A target mean nearest-neighbour distance among crystals of space group F-43m that contain tin

The task is to find, among 10 crystals of space group F-43m that contain tin, one whose mean nearest-neighbour distance is 2.81 Å, within 0.03 Å. Candidates are calculated one after another with r2SCAN in VASP.

For each candidate, the mean atomic mass is known in advance:

```
candidate	mean atomic mass (u)
Cu2AuSn	111
MnNiRhSn	84
Fe2CoSn	72
BaSrHfSnO6	62
Mg4ZrSnO8	31
BaSrZrSnO6	53
AgAu2Sn	155
NiAu2Sn	143
SrCaZrSnO6	43
BaSrTiSnO6	49
```

Among crystals of space group F-43m that contain tin, a higher mean atomic mass has mostly gone with a larger mean nearest-neighbour distance in earlier results, and this guides which candidate we try. The first candidate is SrCaZrSnO6, with a mean nearest-neighbour distance of 2.20 Å. Because the result is too low, Cu2AuSn is calculated next. Its mean atomic mass of 111 u is higher, and it yields 2.75 Å. That's too low, so next is a crystal with a higher mean atomic mass: NiAu2Sn, at 143 u. It gives 2.80 Å. That matches the target within the tolerance. This crystal is the one we were looking for.